### Search of crystals of four elements for a target transverse speed of sound

This memo records a search among 10 crystals of four elements for a transverse speed of sound of 3.43 km/s within 0.08 km/s, calculating one candidate at a time with MACE-MPA-0 in MACE. Volume per atom for each candidate, from earlier calculations:

| candidate | structure | volume per atom (Å³) |
|---|---|---|
| VPbB2O6 | R-3 | 11.596 |
| HfTaNb2Si8 | Imm2 | 15.162 |
| Ba2ZrPbO6 | P4/mmm | 15.914 |
| CsRbPtCl6 | F-43m | 32.571 |
| ZrTiSn2O6 | R3m | 14.356 |
| Ba2ZrRuO6 | C2/m | 14.674 |
| ZrHfNb2N4 | P3m1 | 11.307 |
| Mn2ZnIn8Cu | P422 | 21.063 |
| BaSrNb2O6 | Fm-3m | 13.936 |
| LuScAs2O8 | I-4m2 | 12.543 |

Earlier results for crystals of four elements show that a larger volume per atom mostly goes with a lower transverse speed of sound. This guides the choice among crystals of four elements.

First run: ZrTiSn2O6, giving 1.92 km/s. Since the value falls short of the target, ZrHfNb2N4 is chosen next for its smaller volume per atom of 11.307 Å³. Result: 4.32 km/s. Joining the last two results by a straight line gives a volume per atom of roughly 12.438 Å³ for the target. The closest candidate left is LuScAs2O8, with 12.543 Å³. It gives 3.44 km/s. The target of 3.43 km/s is met by this crystal, and the search stops here.